## Finding the share of Br replaced by Cl that gives CsPbBr3 (cubic perovskite) a chosen formation energy

For CsPbBr3 (cubic perovskite), a formation energy of -1.60 eV/atom is targeted, with a tolerance of 0.01 eV/atom. The share of Br replaced by Cl is varied, and each setting is calculated with LDA in the unnamed code. Each calculation must use one of the settings 0, 33.3, 66.7 and 100 %. Settings outside this list are not available.

A first calculation is made at 33.3 %. It yields -1.55 eV/atom. The result lies above the target. To find the direction, a second run follows at 0 %, giving -1.50 eV/atom. The last two runs suggest, by a linear estimate, a setting of about 67 %. The closest available one is 66.7 %. It gives -1.60 eV/atom. With this result, the target of -1.60 eV/atom is met within the tolerance. The search is complete.

The table that follows records each run in the sequence in which it was performed.

| share replaced (%) | formation energy (eV/atom) |
|---|---|
| 33.3 | -1.55 |
| 0 | -1.50 |
| 66.7 | -1.60 |